## Crystals that contain aluminium screened by effective electron mass

LAK calculations in VASP, done one candidate at a time, are used to find which of 9 crystals that contain aluminium has an effective electron mass within 0.020 mₑ of 0.242 mₑ. The atomic positions and cell shapes had already been relaxed with PBEsol, not with the method used for these calculations.

Earlier calculations provide the band gap of all candidates, listed here.

| candidate | structure | band gap (eV) |
|---|---|---|
| Al3GaIn2N6 | Cm | 2.40 |
| Al3In2SbAs4 | R3m | 1.19 |
| AlGaInSb3 | P3m1 | 0.39 |
| Al2InN3 | Cc | 2.90 |
| ScAl2GaN4 | P-42m | 3.89 |
| Al4GaBN6 | Cm | 4.86 |
| La2ScAlO6 | P4/mmm | 3.53 |
| ScAlO3 | R3 | 5.22 |
| YSc2AlN4 | I4/mmm | 0.97 |

The choice is guided by earlier results for crystals that contain aluminium, in which a larger band gap mostly goes with a larger effective electron mass.

The first candidate is Al2InN3, and its effective electron mass comes out as 0.276 mₑ. Since the result is above the target, the next candidate should have a smaller band gap. We choose Al3GaIn2N6 (2.40 eV), which gives 0.243 mₑ. This crystal meets the target within the tolerance, and no further candidates need to be checked.